At which biaxial strain in the (110) plane does the density of Rb2SnBr6 (Fm-3m) come to 3.93 g/cm³, to within 0.01 g/cm³? This is answered here by r2SCAN calculations using VASP 6.6.1. Runs are limited to the following settings: -1.5, 0, +1.5 and +3 %.

A first calculation is made at 0 %, with the result 4.12 g/cm³. Because stretching a crystal usually lowers its density, a value that is too high indicates on which side the search should continue. Accordingly, +1.5 % is tried next, and 4.03 g/cm³ is obtained. From a straight line through the two latest points, the target is expected at about +3.2 %. A run at +3 %, the nearest possible setting, gives 3.94 g/cm³. Agreement with the target within the tolerance is reached, and the search is closed, three runs having been made.